**The pressure needed for a given density of WSe2 (P6_3/mmc)**

For WSe2 (P6_3/mmc), the task is to find the pressure at which the density comes to 9.85 g/cm³, give or take 0.02 g/cm³. The runs were done with LDA in SIESTA. One thing to be aware of is that the setting cannot be varied freely. Runs are possible at 0, 0.5, 1, 1.5 and 2 GPa and at no other values.

The first run, at 0 GPa, gives 9.68 g/cm³. The current result is too low, and pressure raises the density. Putting those two together, the next setting to try was 0.5 GPa. It gave 9.77 g/cm³.

The last two points, joined by a straight line, hit the target at about 0.94 GPa. The nearest setting to that is 1 GPa, which comes out at 9.84 g/cm³. That is close enough to 9.85 g/cm³, so no further runs were needed.